**Picking a crystal with a set effective hole mass from crystals of space group Pmm2**

Which of these 12 crystals of space group Pmm2 has an effective hole mass of 0.42 mₑ, give or take 0.06 mₑ? One candidate at a time, r2SCAN calculations in VASP 6.6.1 answer that. Before these runs, all structures were relaxed with PBEsol.

Based on earlier calculations, the candidates have the following band gap:

| candidate | band gap (eV) |
|---|---|
| Sr2TaBiO6 | 2.1 |
| Si3Ge3SnC | 0.3 |
| CsRbAu2Te2 | 1.3 |
| Al5InAs4P2 | 1.6 |
| Si7Ge5 | 0.6 |
| Hf3TiO8 | 3.1 |
| YAl2InN4 | 1.8 |
| ZnCdSeS | 1.5 |
| Ca2TiSnO6 | 3.4 |
| Y2HSe2I | 0.5 |
| Mg2ZnCdO4 | 1.9 |
| ZrSnPb2O6 | 2.8 |

For crystals of space group Pmm2, earlier results suggest that a larger band gap usually comes with a larger effective hole mass, so the choice follows that trend.

1. For Al5InAs4P2, the first candidate, the calculation gives 0.29 mₑ.
2. With the last result too low, YAl2InN4 follows (band gap 1.8 eV, which is larger), and it gives 0.42 mₑ.

This crystal matches 0.42 mₑ within tolerance, which ends the search.